For LaNbO4 (I4_1/a), the biaxial strain in the (001) plane is varied until the band gap comes within 0.01 eV of 4.12 eV. All runs use PBEsol in GPAW. The settings that can be computed are -3, -1.5, 0, +1.5 and +3 %.

The search starts at -3 %. The result there is 4.17 eV. The search began at the end of the range. That first value was too high. So the remaining settings all lie on one side. Next comes -1.5 %, which gives 4.15 eV. The last step went the right way but not far enough. The next run is at +1.5 %, further on. It gives 4.06 eV. The last two points, joined by a straight line, meet the target at about -0.5 %. The closest setting on offer is 0 %. There the value is 4.12 eV. This lies close enough to the target of 4.12 eV. The search stops after four runs.